### On the electronic permittivity of crystals of four elements and the choice of a crystal with a set value

Among 9 crystals of four elements, a crystal with an electronic permittivity of 9.77, within 0.30, was sought by calculating the electronic permittivity of one candidate after another with LDA in VASP. All calculations start from geometries that had been relaxed with PBE.

The candidates and their band gap, as known from earlier calculations, are set out below.

| candidate | band gap (eV) |
|---|---|
| RbKHfCl6 (F-43m) | 3.91 |
| ScAl2InN4 (P3m1) | 1.61 |
| ZnPbSeS (R3m) | 1.00 |
| TaSi2BiO8 (I-4m2) | 1.63 |
| ScAlInN3 (P3m1) | 1.56 |
| CsTlSnF6 (P3m1) | 4.76 |
| YScIn2N4 (Pmm2) | 1.26 |
| MgPbSeS (R3m) | 1.62 |
| KNaH2S2 (Pm) | 2.56 |

In earlier results for crystals of four elements, the electronic permittivity mostly falls as the band gap rises, and this relation guided which candidate came next. Starting with CsTlSnF6, the calculation gives an electronic permittivity of 2.32. The result lies below the target, and the search moves to a smaller band gap. For YScIn2N4 (1.26 eV) the calculation yields 9.66. This crystal is therefore the one that was sought, and the search ended there.